We are given 13 crystals that contain lead and wish to find one whose effective electron mass lies within 0.020 mₑ of 0.462 mₑ. The effective electron mass is computed for a single candidate at a time, with PBEsol in Quantum ESPRESSO.

Earlier calculations have provided the minimum direct gap for every candidate. These are collected in the following table.

```
candidate       structure  minimum direct gap (eV)
ZrPbSeO2           P4/mmm                    1.009
CdPbSe2             P-4m2                    1.041
Sc2ZrPbO6           I-42m                    2.715
HgPbSeS              P3m1                    0.727
Zn3PbTe2Se2            Cm                    1.241
SrZr2Nb2Pb2O12       R-3m                    2.225
ZrSnPb2O6              Cm                    2.503
CsPbBrCl2          P4/mmm                    1.526
Ba2WPbO6             I4/m                    1.970
LaScPbO4             I4mm                    2.081
TlPbBrCl2            Pmma                    1.988
CdPbTeSe             P3m1                    1.271
Sn2Pb4Bi2O13         Imm2                    1.348
```

In earlier results for crystals that contain lead, those with a larger minimum direct gap have mostly had a larger effective electron mass, so we choose candidates with this in mind. The first candidate is LaScPbO4, whose effective electron mass comes out at 0.486 mₑ. To bring the value down, we move to TlPbBrCl2, whose minimum direct gap of 1.988 eV is smaller. Its result is 0.449 mₑ. This crystal is therefore the one we wanted, found after two runs.